Picking one of the crystals of space group C2/m by its minimum direct gap

Using r2SCAN+D3(BJ) in the unnamed code, we calculate the minimum direct gap of 11 crystals of space group C2/m, one at a time, until we find one at 0.488 eV within 0.100 eV.

From earlier calculations, we already know the formation energy of each candidate. The table below lists these values.

```
candidate   formation energy (eV/atom)
IrBr3                           -0.599
Si3CO8                          -1.957
Lu3InN4                         -1.601
YIn4N5                          -0.419
MgZnH4O4                        -1.589
HfSn2Se2S4                      -0.891
TiSn2Se2S4                      -0.798
ZrSn2Se2S4                      -0.889
SbS2                            -0.315
CaMgH4O4                        -1.952
GeSeS                           -0.254
```

Earlier results for crystals of space group C2/m show that those with a higher formation energy mostly have a smaller minimum direct gap. We use this to guide the choice among the candidates. First up is IrBr3. Its minimum direct gap is 1.866 eV. The value lies above the target, so we turn to SbS2, whose formation energy of -0.315 eV/atom is higher. It comes out at 0.943 eV. Too high. The next candidate should have a higher formation energy, so we pick GeSeS, with -0.254 eV/atom, and get 0.514 eV. So this crystal is the one we were searching for, and we can stop here.